**Band gap of In2Ge2O7 (C2/m) as a function of pressure**

This section finds the pressure giving In2Ge2O7 (C2/m) a band gap of 3.8 eV, within 0.1 eV, using HSE06@PBE calculations in GPAW. Structure relaxation was carried out with PBEsol prior to the calculations reported here. Runs exist for 0, 5, 10 and 15 GPa only. Other settings are not covered.

At 10 GPa, the first calculation yields 4.1 eV.

Too high. To find the direction, the next run is made at 0 GPa, giving 3.8 eV.

This is within the tolerance, and the search ends.